Setting the density of Ge7Sn (Pmm2) through the biaxial strain in the (001) plane

You want to know what biaxial strain in the (001) plane brings the density of Ge7Sn (Pmm2) to 5.10 g/cm³, give or take 0.01 g/cm³. I find out with PET-OMat-S in UPET. Keep in mind that the setup allows -1.6, -0.8, 0, +0.8 and +1.6 % and nothing else.

At +1.6 %, the first run comes out at 4.98 g/cm³. The value so far is too low. Since stretching a crystal usually lowers its density, I move to +0.8 %, which gives 5.04 g/cm³.

From the last two runs, a linear estimate gives about 0.00 %. The nearest available setting is 0 %, and there I get 5.10 g/cm³. This lies within the tolerance, so I stop the search.